**Determination of the strain along [0001] under uniaxial stress that gives Al4SbP3 (R3m) the required mean nearest-neighbour distance**

Calculations with GFN1-xTB in tblite 0.8.0 are carried out at several settings of strain along [0001] under uniaxial stress in order to determine where the mean nearest-neighbour distance of Al4SbP3 (R3m) reaches 2.408 Å, within 0.001 Å. Calculations are available only at the following settings: -2, -1, 0, +1 and +2 %.

The first run, at 0 %, gives 2.396 Å.

At this stage the result is too low. It is known that stretching a crystal usually moves its atoms apart. The search therefore moves to +2 %, where the calculated value is 2.408 Å. The result matches the target within the tolerance, and the workflow stops after two runs.